Question: at what biaxial strain in the (001) plane is the maximum zone-centre phonon frequency without LO shift of ZnSe (P4/nmm) equal to 251 cm⁻¹, within 1 cm⁻¹? Method: PBE+D3(BJ) calculations with the unnamed code. Keep in mind that runs can be done at -3, -1.5, 0, +1.5 and +3 % and nowhere in between.

At -3 %, the first result is 255 cm⁻¹.
The first result, taken at an end of the range, was too high. That leaves settings on one side only, so we go on with 0 %, which yields 241 cm⁻¹.
From the last two runs, a linear estimate puts the target at about -2.1 %. At -1.5 %, the nearest available setting, the result is 248 cm⁻¹.
The target of 251 cm⁻¹ lies between the results for -3 % and -1.5 %, yet both miss the tolerance. We therefore report -1.5 %, the closer one, with 248 cm⁻¹. Drawing a line between the two results, we would reach the target near -2.1 %.

Here are all the runs from this text, in the order they were carried out.

| strain (%) | max. phonon at Γ, no LO shift (cm⁻¹) |
|---|---|
| -3 | 255 |
| 0 | 241 |
| -1.5 | 248 |